The target is a density of states near the Fermi level of 0.69 states/eV per atom for NbIrSi (Pnma), with an accepted deviation of 0.02 states/eV per atom. The required thickness of a film with (001) faces is found from a series of revPBE calculations in SIESTA. These calculations were performed on structures that had already been relaxed at the PBEsol level. The available settings are limited to 3.6, 7.3, 10.9 and 14.5 Å, and no runs are possible at other values.

The initial setting is 3.6 Å, for which the calculation gives 1.06 states/eV per atom. The first run was made at the extreme setting of the range, and the value obtained there was too high. Only settings on one side remain, so 10.9 Å is run next. It gives 0.69 states/eV per atom. With this result inside the tolerance, the search is complete after two runs.